Which of 16 films that contain iron has a net spin moment per atom of 1.62 μB, within 0.08 μB? We calculate the net spin moment per atom for one candidate at a time, using PBEsol in VASP. Earlier calculations provide a useful starting point. The table lists the density of states near the Fermi level of every candidate.

```
candidate           crystal structure                     film  DOS within 0.2 eV of the Fermi level (states/eV per atom)
Mn2FeCoPd2Si2(110)                  –   8 Å, Co at the surface                                                       0.62
FeMoSi2(001)                     P2_1                    9.4 Å                                                       0.94
FePt(101)                      P4/mmm                   17.5 Å                                                       0.77
MnFeNi(110)                      I4mm                    3.4 Å                                                       1.10
AlFe2Co(110)                        –   8 Å, Al at the surface                                                       1.00
Fe6PdPt(111)                        –   8 Å, Pd at the surface                                                       1.17
MnFe2Co(110)                   P4/mmm                    3.9 Å                                                       1.41
MgFeO2(11-20)                    R-3m                    4.4 Å                                                       0.48
FeTe2(010)                       Pnnm                    6.2 Å                                                       1.26
FeCo3(110)                       Pmmm                    4.0 Å                                                       1.32
MnFeCo2Ni2Pt2(110)                  –   8 Å, Fe at the surface                                                       1.04
FeNiPt(11-20)                    P3m1                    4.0 Å                                                       1.14
Fe7Mo2(001)                         –  13 Å, Mo at the surface                                                       1.02
MnFeCo(100)                      I4mm                    4.2 Å                                                       1.35
MnFeNiPt(110)                    P4mm                    9.5 Å                                                       0.84
MnFePdSi(110)                   F-43m                    8.2 Å                                                       0.72
```

We can make use of earlier results for films that contain iron. In those, the density of states near the Fermi level and the net spin moment per atom mostly rise together, so a higher density of states near the Fermi level points to a larger net spin moment per atom.

1. We begin with MnFeNi(110). Its net spin moment per atom comes out as 2.41 μB.
2. We are above the target, so the next crystal should have a lower density of states near the Fermi level. FePt(101) fits, with 0.77 states/eV per atom, and gives 1.63 μB.

That value is near enough to the target, and we stop here with this crystal.